The question is at which biaxial strain in the (0001) plane the volume per atom of WMoS4 (P-6m2) reaches 16.4 Å³, within 0.1 Å³. Calculations with PBE+D3(BJ) in VASP answer it. Calculations are available only at -3, -1.5, 0, +1.5 and +3 %, so the answer must be chosen from these settings.

The first run, at 0 %, gives 17.3 Å³. The value so far is too high. Since stretching a crystal usually gives it more volume, the next run uses −3 %, which gives 16.5 Å³. This agrees with the target of 16.4 Å³ within the tolerance, so the search ends after two runs.